The aim is to find the biaxial strain in the (001) plane at which the band gap of Ge4Se3S (Pm) reaches 1.665 eV, within 0.050 eV. Calculations with PBE0 in PySCF 2.15.1 are used to answer this. The calculations start from structures previously relaxed with rev-vdW-DF2. Runs can be carried out at -3, -2, -1 and 0 %, and at no other settings.

The search begins at 0 %, where the result is 2.038 eV.

Because the opening run at the extreme end of the range already produced a value above the target, the search could move in one direction only. At −2 % the result was 1.557 eV.

As the target lies between the results for −2 % and 0 %, the next setting chosen is −1 %, with a result of 1.808 eV.

The target 1.665 eV falls between the results for −2 % and −1 %, which are adjacent settings. Both miss the tolerance. Closest: −2 %, at 1.557 eV. A straight line between the two results crosses the target near −1.6 %.